To determine the biaxial strain in the (0001) plane at which Al2O3 (R-3c) attains a volume per atom of 8.521 Å³, within 0.020 Å³, a series of PBEsol calculations was carried out in VASP. Only the settings -2.25, -1.5, -0.75 and 0 % can be examined, as the runs are restricted to these values.

A first run at 0 % produces 8.564 Å³. Because stretching a crystal usually gives it more volume, a result that is too high points to the side of the range where -0.75 % lies, and the run at that setting gave 8.469 Å³. No available setting meets the target of 8.521 Å³ within the tolerance. It falls between the results of the adjacent settings -0.75 % and 0 %, of which 0 % comes closest with 8.564 Å³. Linear interpolation between them places the target at roughly -0.34 %.